My question here is simple: what pressure brings the lattice parameter a of AlGaCu2O4 (P2/m) to 5.120 Å, give or take 0.006 Å? To find out, I ran PBE calculations in VASP 6.6.1. Only the following settings could be computed: 0, 2.5, 5, 7.5 and 10 GPa.

The first calculation, at 10 GPa, comes out at 4.999 Å. So far the value was too low. It is well established that pressure usually shortens the lattice parameters, so the next setting to try was 5 GPa, and it gave 5.058 Å.

Drawing a straight line through the last two results, I expect the target near -0.3 GPa. I ran the closest available setting, 0 GPa, and got 5.124 Å. This is within the tolerance, so the search is over.